**Searching films that contain tellurium for a target work function**

This page records a search among 9 films that contain tellurium for a work function of 4.40 eV (tolerance 0.07 eV). Calculations were done one by one with PBE in VASP. For each candidate, the mean nearest-neighbour distance from earlier calculations is as follows.

```
candidate,crystal structure,film,mean nearest-neighbour distance (Å)
As2Te2S(010),C2/m,5.8 Å,2.46
SnPbTeS(100),Pmmn,6.5 Å,2.87
MnTe2(001),Pa-3,6.4 Å,2.71
MnCrTe2(11-20),P-3m1,4.2 Å,2.74
Ni2SbTe2(11-20),P6_3/mmc,7.8 Å,2.50
LaY2Te3(001),–,"10 Å, Y at the surface",3.08
CdTe(110),rock salt,6.4 Å,3.01
PtTeS(11-20),P3m1,5.8 Å,2.45
Na6SiTe(11-20),P-6m2,13.3 Å,3.01
```

Earlier results for films that contain tellurium show that those with a larger mean nearest-neighbour distance mostly have a smaller work function. I used this to guide the choice. The first candidate is As2Te2S(010), and its work function comes out as 4.64 eV. Too high. I moved to Ni2SbTe2(11-20), whose mean nearest-neighbour distance is larger at 2.50 Å, and got 4.73 eV. The result for Ni2SbTe2(11-20) moved away from the target, against the rule of thumb, so mean nearest-neighbour distance is not all that counts. I continued the search. To bring the value down I chose MnTe2(001), with a larger mean nearest-neighbour distance (2.71 Å). It gives 4.68 eV. Above the target, so I went to a larger mean nearest-neighbour distance. MnCrTe2(11-20) (2.74 Å) gives 4.43 eV. This crystal fits the target within the tolerance, and I stopped the search after four runs.